Which of 13 films that contain aluminium has a band gap of 0.823 eV, within 0.080 eV? You calculate the band gap for one candidate at a time with LDA in VASP 6.6.1.

The following table shows, for each candidate, the mean nearest-neighbour distance that earlier calculations report.

| candidate | crystal structure | film | mean nearest-neighbour distance (Å) |
|---|---|---|---|
| ScAlN2(110) | P4/mmm | 12.8 Å | 2.072 |
| Al3GaSbAs3(010) | Cm | 8.1 Å | 2.448 |
| Al4CuRu(11-20) | R-3m | 4.0 Å | 2.410 |
| AlGaSbAs(11-20) | R3m | 6.2 Å | 2.479 |
| AlGaO3(001) | C2/m | 5.5 Å | 1.894 |
| NbAlO4(010) | Cmmm | 9.7 Å | 1.889 |
| ScAlO3(11-20) | R-3 | 7.5 Å | 1.874 |
| Al2AsP(11-20) | P3m1 | 3.9 Å | 2.315 |
| Al2Cu(100) | I4/mcm | 5.9 Å | 2.461 |
| Al2CuAg(110) | – | 8 Å, Ag at the surface | 2.589 |
| AlRe2B2(110) | Cmmm | 5.8 Å | 2.027 |
| TiNb2Al9(100) | C2/m | 6.8 Å | 2.636 |
| LuScAlN3(010) | Imm2 | 9.0 Å | 2.118 |

Earlier results for films that contain aluminium show that a larger mean nearest-neighbour distance mostly goes with a smaller band gap. We use this to choose the next candidate. You start with Al2CuAg(110), which gives 0.000 eV. That is too low, so the next candidate has a smaller mean nearest-neighbour distance: Al3GaSbAs3(010), with 2.448 Å. It gives 0.869 eV. The value is close enough to 0.823 eV, so this crystal is the answer.